**The Fermi velocity of WN (wurtzite) as a function of biaxial strain in the (0001) plane**

At which biaxial strain in the (0001) plane does the Fermi velocity of WN (wurtzite) come to 3.75 ×10⁵ m/s, within 0.02 ×10⁵ m/s? We answer this with LDA calculations in Quantum ESPRESSO. The geometries entering these calculations had been relaxed with r2SCAN. Calculations are available only at 0, +1, +2 and +3 %.

Starting at +3 %, we obtain 3.54 ×10⁵ m/s. At the extreme setting the first result was too low, which leaves settings on one side only. The next run, at +1 %, gave 3.76 ×10⁵ m/s. With this, the search for 3.75 ×10⁵ m/s is complete after two runs. By interpolating between the runs, we estimate that exactly 3.75 ×10⁵ m/s corresponds to about +1.09 %.